## A crystal with a chosen formation energy from among crystals that contain sulfur

The question here is which of 12 crystals that contain sulfur has a formation energy of -0.29 eV/atom, within 0.04 eV/atom. The formation energy is calculated with PBEsol in VASP 6.6.1, for one candidate at a time.

What is known in advance is the mean atomic mass of each candidate, set out below.

```
candidate	structure	mean atomic mass (u)
Na5InS4	P2_1/m	36
Cs2S3N2O3	Pm	44
Hg3PbS4	Pm-3m	117
SnS2	I4/m	61
Nb4P4Se3S	C2	64
Na2Nb3TeS6	P-62m	54
Cu4Bi3SbS8	Pm	79
Hg4TeS3	P-4m2	128
CdHg3S4	Cm	105
Ni3S4	Fd-3m	43
Si3SnSe4S4	P1	54
CaMgS2	R-3m	32
```

Among crystals that contain sulfur, a higher mean atomic mass has mostly gone together with a higher formation energy in earlier results. The search makes use of this tendency.

1. The search starts with Hg3PbS4, and the result is -0.16 eV/atom.
2. Being too high, this points towards a lower mean atomic mass. The candidate Cu4Bi3SbS8, with a mean atomic mass of 79 u, gives -0.31 eV/atom.

The value lies within the tolerance, so this is the crystal the search was meant to find.